**Tuning the distance to the site's neighbours of SnO2 (rutile) by share of Sn replaced by Pd**

The question here is at which share of Sn replaced by Pd the distance to the site's neighbours of SnO2 (rutile) comes within 0.0020 Å of 2.0355 Å. I answered it with MACE-MPA-0+D3(BJ) calculations in MACE. My runs can be set up at 0, 6.25, 12.5 and 25 % and nowhere else.

At 6.25 %, the first run gives 2.0409 Å. Too high, but from one run alone I could not tell which way to move. A second run at 0 % gives 2.0772 Å. The step took the result away from the target, so I tried 25 % instead, which gives 2.0353 Å. This is within the tolerance, so I ended the search here. From an interpolation between the runs, I estimate that exactly 2.0355 Å is reached near 24.33 %.